We search 13 point defects in crystals that contain silicon for a maximum gap near the Fermi level of 0.782 eV, within 0.070 eV. Each candidate is calculated in turn with PBE in VASP. Earlier calculations provide the distance to the site's neighbours for all candidates. They are listed here.

\begin{tabular}{lrrr}
\hline
candidate & crystal structure & defect & mean distance to neighbours (Å) \\
\hline
BaAlSiH & P3m1 & Sn-doped, +0.5\% biaxial strain in the (0001) plane, cell of 36 atoms & 1.935 \\
Si5GeC6 & P3m1 & N-doped, cell of 48 atoms & 1.975 \\
Si9Ge & I-4 & Bi-doped, cell of 40 atoms & 2.682 \\
Si3Ge5 & P3m1 & Sb-doped, cell of 32 atoms & 2.656 \\
MnSiN2 & Pna2\_1 & Bi-doped, cell of 32 atoms & 2.252 \\
SiGe & zinc blende & Al-doped, cell of 32 atoms & 2.470 \\
SiGeO4 & P2\_12\_12 & Bi-doped, cell of 24 atoms & 2.163 \\
HfSiC2 & R3m & Sb-doped, +2.25\% biaxial strain in the (0001) plane, cell of 28 atoms & 2.233 \\
Si3N4 & I-43d & 16.7\% Ga & 1.892 \\
Si3GeO8 & Immm & Sb-doped, cell of 48 atoms & 2.047 \\
Si4GeSnN8 & Pm & S-doped, cell of 28 atoms & 2.208 \\
Si2GeN4 & Imma & In-doped, cell of 28 atoms & 2.136 \\
VCoSi & half-Heusler & Ga-doped, cell of 24 atoms & 2.404 \\
\hline
\end{tabular}

Earlier results for point defects in crystals that contain silicon show that those with a larger distance to the site's neighbours mostly have a smaller maximum gap near the Fermi level. This guides the choice.

Sb-doped Si3GeO8 is calculated first. The maximum gap near the Fermi level is 2.280 eV. To bring the value down, a crystal with a larger distance to the site's neighbours is chosen. This is Ga-doped VCoSi (2.404 Å), which gives 0.497 eV. Too low. Next is Sb-doped HfSiC2, whose distance to the site's neighbours is smaller at 2.233 Å. The result is 1.067 eV. From a straight line through the last two points, the target lies near a distance to the site's neighbours of 2.318 Å. We take Bi-doped MnSiN2, at 2.252 Å, and get 0.761 eV. This crystal matches the target. No further candidates are needed.